Which of 13 films that contain phosphorus has a net spin moment per atom of 1.24 μB, within 0.03 μB? To answer this, PBEsol calculations are run in the unnamed plane-wave code on one candidate after another. The following table collects the density of states near the Fermi level of every candidate, taken from earlier calculations.

| candidate | crystal structure | film | DOS within 0.2 eV of the Fermi level (states/eV per atom) |
|---|---|---|---|
| Mn2CoNiP2(010) | P2_1/m | 3.4 Å | 0.71 |
| Mn4BP3(100) | – | 10 Å, B at the surface | 0.63 |
| MnCoP(010) | Pnma | 6.8 Å | 0.67 |
| Ti2Cr2Sb3P(10-10) | – | 14 Å, P at the surface | 0.63 |
| MnCo2WP2(100) | Pmn2_1 | 3.5 Å | 0.83 |
| BaMn2P2(101) | I4/mmm | 3.6 Å | 0.92 |
| NaMnP(100) | P4/nmm | 11.1 Å | 0.56 |
| Mn2PtRuP2(100) | Pmn2_1 | 7.3 Å | 0.70 |
| Mn4P3Te(100) | – | 10 Å, Te at the surface | 0.76 |
| Ba3Mn6As2P4(101) | – | 11 Å, As at the surface | 0.71 |
| Mn2P(10-10) | P-62m | 15.6 Å | 0.86 |
| FeP(100) | Pnma | 5.1 Å | 0.70 |
| Mn4AsP3(100) | – | 10 Å, As at the surface | 0.82 |

Among films that contain phosphorus, earlier results show that those with a higher density of states near the Fermi level mostly also have a larger net spin moment per atom. This trend guided the choice of candidates. The first calculation is made for Mn4AsP3(100) and gives 0.89 μB. With the result too low, BaMn2P2(101) is chosen next for its higher density of states near the Fermi level of 0.92 states/eV per atom. It gives 1.23 μB. This value meets the target within the tolerance, so this crystal is the one being looked for.